For GaSe (P6_3/mmc), the density depends on the biaxial strain in the (10-10) plane. The aim is a density of 5.11 g/cm³, within 0.01 g/cm³. We calculate it with r2SCAN+D3(BJ) in the unnamed plane-wave code. Calculations are available only at the following settings: -1, 0, +1 and +2 %.

A first calculation at 0 % yields 5.02 g/cm³.
The current value is too low. We recall that stretching a crystal usually lowers its density. This points to -1 % as the next setting, and the calculation gives 5.11 g/cm³.
This is within the tolerance. No further run is needed.